Matching the formation energy to a target across crystals of space group Cm

One of 9 crystals of space group Cm is wanted whose formation energy is -1.0341 eV/atom within 0.0300 eV/atom. The formation energy comes from rev-vdW-DF2 runs in VASP 6.6.1, one crystal per run.

Earlier calculations give the following volumes per atom for the candidates.

\begin{tabular}{lr}
\hline
candidate & volume per atom (Å³) \\
\hline
Mo4Te7S & 24.491 \\
Ni3GeO4 & 9.839 \\
ZnPb3O4 & 18.854 \\
ZnCdGe2O4 & 12.782 \\
In4TeSeS2 & 30.058 \\
Ga3In3Te2Se4 & 29.635 \\
Bi5SbTe9 & 34.655 \\
GeSnSb4Te2S6 & 25.989 \\
Nb4TeSe4S3 & 21.808 \\
\hline
\end{tabular}

Guide for the choice: in earlier results for crystals of space group Cm, the formation energy was mostly higher where the volume per atom was larger. First run: Ga3In3Te2Se4, giving -0.4195 eV/atom. Since that is too high, ZnPb3O4, with a smaller volume per atom of 18.854 Å³, is next. Result: -1.1435 eV/atom. The linear estimate is a volume per atom of about 20.483 Å³. Of the remaining candidates, Nb4TeSe4S3 comes closest with 21.808 Å³, and it gives -0.9388 eV/atom. No crystal was found. Judging by the results and the search rule, the volume per atom should lie between 18.854 Å³ and 21.808 Å³, yet every remaining candidate falls outside this interval. Closest was Nb4TeSe4S3, with -0.9388 eV/atom.